The pressure is adjusted until the volume per atom of Ta2O5 (Cmmm) lies within 0.02 Å³ of 13.62 Å³. Each run uses PBEsol as implemented in Quantum ESPRESSO 7.5. The calculations are available only at the following settings: 0, 1.5, 3, 4.5 and 6 GPa.

The initial setting is 0 GPa. It gives 13.80 Å³. The last result was too high. The correction follows from the fact that pressure lowers the volume per atom. The next run was made at 3 GPa. This gave 13.63 Å³. The result meets the target of 13.62 Å³ within the tolerance. No further run is needed, and the search ends after two runs.